Goal: find the share of In replaced by Al at which the film height of GaIn5Se6 (single layer) reaches 4.97 Å, within 0.02 Å. Calculated with PBE in VASP 6.6.1. We can compute at 0, 20, 60, 80 and 100 % and at no other settings.

At 0 % the value is 5.29 Å. The first run used the setting at one end of the range. Its value was too high. Only settings on one side are left, so 60 % is next. It gives 5.05 Å. From a straight line through the last two results: about 80 %. Nearest setting, 80 %, gives 4.97 Å. 80 % works. Value 4.97 Å, on target. Three runs in all.